We want the biaxial strain in the (0001) plane at which Nb2V3Mo (R-3m) has a volume per atom of 15.189 Å³. A tolerance of 0.020 Å³ is allowed. The runs use mBEEF in VASP. The setting is limited to a fixed set. It can take -3, -2, -1 and 0 %, and nothing in between.

At 0 %, the first run gives 15.357 Å³. We try -2 % next, because the value is too high and stretching a crystal usually gives it more volume. The run gives 15.053 Å³. Draw a straight line through the last two points. It hits the target near -1.1 %. The next run is at -1 % and gives 15.202 Å³. The result lies within the tolerance, so the search is over.

The table lists all runs described above, in the order they were made.

| strain (%) | volume per atom (Å³) |
|---|---|
| 0 | 15.357 |
| -2 | 15.053 |
| -1 | 15.202 |